One candidate at a time, the band gap of 13 crystals of space group P-4m2 is calculated with LDA in FLEUR until one lies within 0.080 eV of 1.159 eV. Relaxation of the crystal structures had been done beforehand with PBE. Known in advance, the mean atomic mass of the candidates is shown below.

| candidate | mean atomic mass (u) |
|---|---|
| Al2AsP | 39.96 |
| GaAlSb2 | 85.06 |
| LaNbO4 | 49.30 |
| Ca2Pb3Sb3 | 133.38 |
| Al2SbAs | 62.66 |
| GaAlAs2 | 61.64 |
| CuAgCl2 | 60.58 |
| Mn3Fe3Pt2 | 90.31 |
| GaAlN2 | 31.18 |
| AlInAs2 | 72.91 |
| Ga4P3N | 48.23 |
| ScAlN2 | 24.99 |
| GaAlP2 | 39.66 |

In earlier results for crystals of space group P-4m2, the band gap is mostly smaller where the mean atomic mass is higher. This is used to choose the next candidate.

For ScAlN2, the first candidate, the band gap comes out as 2.050 eV.

This is too high, so a crystal with a higher mean atomic mass is next: GaAlAs2, with 61.64 u. It gives 0.649 eV.

Drawing a straight line through the two latest results gives a mean atomic mass of about 48.30 u. Among the remaining crystals, Ga4P3N (48.23 u) is nearest, with a result of 0.376 eV.

The result for Ga4P3N moved away from the target, against the rule of thumb, so the mean atomic mass is not all that counts. The search continues. Since the result is below the target, the next candidate has a lower mean atomic mass. The choice is GaAlN2 (31.18 u), which gives 2.650 eV.

According to a straight line through the last two points, a mean atomic mass of about 42.36 u should meet the target. The closest remaining choice, Al2AsP at 39.96 u, gives 1.156 eV.

With this result, the crystal sought has been found.